Substitution energy across point defects in crystals that contain carbon: finding a crystal with a set value

Using Quantum ESPRESSO 7.5 and PBEsol, the substitution energy of 12 point defects in crystals that contain carbon is calculated candidate by candidate until one reaches 0.8 eV within 0.2 eV.

Earlier calculations give the following values of change in volume per atom for the candidates.

| candidate | crystal structure | defect | change in volume (%) |
|---|---|---|---|
| HfMoC | P31m | N-doped, cell of 27 atoms | -0.4 |
| Nb2WCN2 | P3m1 | P-doped, cell of 24 atoms | 3.9 |
| TaSiC2 | P6_3mc | N-doped, cell of 32 atoms | -0.6 |
| LaC2 | I4/mmm | Ba-doped, cell of 24 atoms | 3.3 |
| SiPbC2 | P3m1 | Ge-doped, cell of 48 atoms | 0.5 |
| TiVCN | R3m | Nb-doped, cell of 28 atoms | 1.2 |
| Zr4HfC2N3 | R3m | F-doped, cell of 30 atoms | 0.5 |
| TaNbSi2C4 | P3m1 | In-doped, cell of 32 atoms | 2.7 |
| C | diamond | Sb-doped, +0.5% biaxial strain in the (111) plane, cell of 32 atoms | 4.6 |
| NbMoCN | P3m1 | O-doped, cell of 36 atoms | -0.3 |
| TiTaC2 | R-3m | V-doped, cell of 28 atoms | -1.4 |
| TiAl2Mo3C2 | P3m1 | P-doped, cell of 32 atoms | 2.8 |

Among point defects in crystals that contain carbon, earlier results show that the substitution energy is mostly higher where the change in volume per atom is larger. This rule guides the search.

1. The first candidate is P-doped Nb2WCN2, whose substitution energy comes out as 2.9 eV.
2. To bring the result down, the search picks a crystal with a smaller change in volume per atom: P-doped TiAl2Mo3C2 (2.8 %). It gives 1.5 eV.
3. Drawing a straight line through the last two points suggests a change in volume per atom of roughly 2.2 %. We take In-doped TaNbSi2C4, with 2.7 %, and obtain 1.9 eV.
4. Here the rule of thumb fails: In-doped TaNbSi2C4 lies further from the target, so more than change in volume per atom matters. The search proceeds. To bring the result down, the search picks a crystal with a smaller change in volume per atom: Nb-doped TiVCN (1.2 %). It gives 1.2 eV.
5. To bring the value down, Ge-doped SiPbC2 is calculated (change in volume per atom 0.5 %, smaller): 0.8 eV.

With this crystal the search ends after five runs.